The question in this section is which of 15 crystals that contain phosphorus has a mean nearest-neighbour distance of 2.8319 Å, to within 0.0200 Å. The mean nearest-neighbour distance was calculated one candidate at a time with r2SCAN+D3(BJ)-ATM in the unnamed code.

The following table lists the known mean atomic mass of each candidate.

| candidate | structure | mean atomic mass (u) |
|---|---|---|
| AlInP2 | P-4m2 | 50.94 |
| CaCdSn2P4 | I-4 | 64.23 |
| In4SbAs2P | Amm2 | 95.23 |
| Ga2SbP | I-42d | 73.05 |
| Ga2CuPSeS | C222_1 | 57.50 |
| ZnSnAsP | R3m | 72.50 |
| Al3As2P | Cmc2_1 | 43.63 |
| Al2In2As3P | Fmm2 | 67.42 |
| TaWMo2P4 | Pmm2 | 85.07 |
| In4SbP3 | P-43m | 84.25 |
| B2AsP | P-4m2 | 31.88 |
| La5As4P | Immm | 102.52 |
| Ga8Sb7P | F-43m | 90.07 |
| SrHgPI | Pmm2 | 111.52 |
| Al4SbAs2P | Amm2 | 51.31 |

Among crystals that contain phosphorus, previous results show that the mean nearest-neighbour distance is mostly larger where the mean atomic mass is higher, so the choice was guided by the mean atomic mass.

First, AlInP2 was calculated, and the result is 2.4184 Å. The result falls short of the target, so Ga8Sb7P was chosen for its higher mean atomic mass (90.07 u). It gives 2.5622 Å. As this is too low, a crystal with a higher mean atomic mass was needed, and SrHgPI, at 111.52 u, gives 2.8207 Å. This is close enough to 2.8319 Å to meet the tolerance, so this crystal is the one that was wanted.